Using VASP at the PBEsol level, we searched for the shear strain between [11-20] and [0001] giving LaTaPb2O6 (R-3) a band gap of 2.666 eV, within 0.009 eV. All structures were relaxed with PBE before these calculations. The settings open to us are limited to 0, +1.2, +2.4 and +3.6 %.

A first calculation at 0 % yields 2.734 eV. Starting from an extreme setting gave a value above the target. That leaves only the settings on one side, and +2.4 % comes next, at 2.649 eV. Since 0 % and +2.4 % bracket the target, the next run is at +1.2 %, which gives 2.692 eV. The search ends without a match. The results for +1.2 % and +2.4 %, which are neighbours, bracket 2.666 eV, yet both fall outside the tolerance. +2.4 % comes closest with 2.649 eV. Linear interpolation puts the target at about +1.9 %.

The full sequence of runs is set out below in the order in which they were made.

```
strain (%),band gap (eV)
0,2.734
2.4,2.649
1.2,2.692
```